### Strain along [1-100] under uniaxial stress as a control on the band gap of Zn2SeS (R3m)

I now ask what strain along [1-100] under uniaxial stress brings the band gap of Zn2SeS (R3m) to 1.55 eV, allowing a tolerance of 0.01 eV. To find out, I carried out a series of PBE calculations in SIESTA. Calculations are available only at the following settings: 0, +0.75, +1.5 and +2.25 %.

At +0.75 %, the starting point, the result is 1.58 eV. As the value is too high and its dependence on the setting is not yet known, I made a second run at +2.25 %. It gives 1.50 eV. The straight line through the previous two results meets the target near +1.31 %. I chose +1.5 % as the closest setting and obtained 1.54 eV. The result falls within the tolerance, and three runs were enough to reach it.

For reference, I collect every run from this section in the following table, in the order in which they were carried out.

```
strain (%)	band gap (eV)
0.75	1.58
2.25	1.50
1.5	1.54
```